The task was to determine at which pressure Ti2AlBiO6 (P4/mmm) has a lattice parameter a of 3.855 Å to within 0.003 Å. I answered it with r2SCAN runs in VASP. My runs are restricted to a fixed set of settings, namely 0, 2.5, 5, 7.5 and 10 GPa.

The first run, at 0 GPa, gave 3.909 Å.

So far the result is too high. It is known that pressure usually shortens the lattice parameters. On that basis I continued with 2.5 GPa, which gave 3.890 Å.

From a straight line through the last two runs I expected the target near 7.1 GPa. The run at 7.5 GPa, the nearest setting, gave 3.856 Å.

The result lies within the tolerance of the target, so no further runs are needed.

Below I list the complete set of runs described so far, ordered as they were made.

| pressure (GPa) | a (Å) |
|---|---|
| 0 | 3.909 |
| 2.5 | 3.890 |
| 7.5 | 3.856 |